To determine the biaxial strain in the (001) plane at which LuNbSi2O8 (I-4m2) attains a density of 6.06 g/cm³, within 0.02 g/cm³, a series of PBEsol calculations was carried out in VASP. Only the settings -3, -1.5, 0, +1.5 and +3 % can be examined, as the runs are restricted to these values.

The first calculation, at 0 %, gives 5.83 g/cm³. It is known that stretching a crystal usually lowers its density. As the result so far was too low, the search continued with -1.5 %, yielding 5.95 g/cm³. According to a linear estimate from the last two runs, the target lies near -2.9 %. At -3 %, the nearest setting available, the calculation yields 6.07 g/cm³. That result falls within the tolerance, which brought the search to an end.